Calculations with PBEsol in VASP 6.6.1 are used to find the pressure at which the volume per atom of BiFeO3 (R3m) comes to 10.895 Å³, within 0.060 Å³. The choice of setting is confined to 0, 4, 8 and 12 GPa, as runs cannot be performed anywhere else.

A first run was made at 0 GPa, giving 11.775 Å³. Because pressure lowers the volume per atom, a value that is too high indicates on which side the next setting should lie. The run is therefore made with 8 GPa. It gives 10.884 Å³. The value is accepted, since it falls within the tolerance of the target. The search ends after two runs.